# Screening of crystals that contain nitrogen by transverse speed of sound

The task is to identify which of 14 crystals that contain nitrogen reaches a transverse speed of sound of 3.56 km/s within 0.08 km/s. Calculations with PET-MAD-S 1.6 in UPET treat one candidate at a time. The following table reports the volume per atom of each candidate from earlier calculations.

\begin{tabular}{lr}
\hline
candidate & volume per atom (Å³) \\
\hline
AlIn2N3 (Immm) & 11.20 \\
ZrHf3Si2N2 (Pm) & 14.90 \\
SrTaNO2 (I4/mcm) & 12.96 \\
ZrTi2NbN4 (Cmmm) & 10.59 \\
YScN2 (Pmmn) & 13.04 \\
Al3Ga2InP2N4 (Cm) & 14.36 \\
AlGa2N3 (I-4m2) & 11.06 \\
V4N5 (I4/m) & 9.01 \\
Zr2W3MoN6 (Cm) & 10.80 \\
ZrHfGeN (R3m) & 15.57 \\
Si4GePbN8 (Pm) & 11.91 \\
In2B3N5 (C2) & 9.27 \\
Ga5AsP2N2 (Cm) & 16.61 \\
ZrHf5C2N4 (C2/m) & 12.05 \\
\hline
\end{tabular}

Within crystals that contain nitrogen, earlier results link a larger volume per atom to a smaller value of transverse speed of sound in most cases. The candidates are chosen accordingly.

The first candidate is Zr2W3MoN6, with a transverse speed of sound of 3.66 km/s. Because the result is too high, AlIn2N3 is calculated next. Its volume per atom of 11.20 Å³ is larger, and it yields 4.07 km/s. The value for AlIn2N3 departs from the expected trend and moves away from the target. This shows that the volume per atom is not the sole influence. The search continues. To bring the value down, the next candidate is SrTaNO2, with a larger volume per atom of 12.96 Å³. Its result is 3.89 km/s. A linear estimate from the last two results puts the target near a volume per atom of 16.19 Å³. The nearest remaining candidate is Ga5AsP2N2 (16.61 Å³), which yields 3.51 km/s. This crystal matches the target 3.56 km/s, so the search stops here after four runs.